### Reaching a set lattice parameter a in Ba2Sc4ZrHfO12 (Pm) by changing the pressure

For Ba2Sc4ZrHfO12 (Pm), which pressure brings the lattice parameter a to 5.33 Å, within 0.01 Å? We calculate it with MACE-MPA-0, using MACE 0.3.16. Any run has to use one of 0, 4, 8 and 16 GPa. Settings in between are not available.

Starting from 0 GPa, we obtain 5.48 Å.

The value so far is too high. Since pressure usually shortens the lattice parameters, the next setting to try is 4 GPa, and it gives 5.44 Å.

Drawing a line through the last two points puts the target near 15.0 GPa. We take 16 GPa, the closest option, and get 5.33 Å.

That is inside the tolerance. No further runs are needed.